A target Fermi velocity in crystals that contain iodine

Which of these 8 crystals that contain iodine has a Fermi velocity of 5.20 ×10⁵ m/s, within 0.09 ×10⁵ m/s? We'll check them one by one, using PBE in Quantum ESPRESSO.

What we know going in is the mean atomic mass of every candidate:

| candidate | structure | mean atomic mass (u) |
|---|---|---|
| PdPtSbI | P3m1 | 137.5 |
| Ni2PI | Cm | 68.8 |
| Cu2IN | P-4m2 | 67.0 |
| Cd2SbI | R-3m | 118.4 |
| MgCuPI | Pmm2 | 61.4 |
| NiAgAsI | R3m | 92.1 |
| Cd2PI | R-3m | 95.7 |
| CaNiPI | R3m | 64.2 |

Earlier results on crystals that contain iodine tell us something. Mean atomic masses and Fermi velocities mostly rise together there. A higher mean atomic mass points to a higher Fermi velocity. That guides the search. We start with NiAgAsI. Its Fermi velocity comes out at 3.70 ×10⁵ m/s. Too low. So next we want a higher mean atomic mass. That's Cd2SbI, at 118.4 u. It gives 6.92 ×10⁵ m/s. Put a straight line through the last two results. It puts the target at a mean atomic mass of about 104.4 u. Of those left, Cd2PI comes closest, at 95.7 u. It gives 5.12 ×10⁵ m/s. Good. This is the crystal we wanted.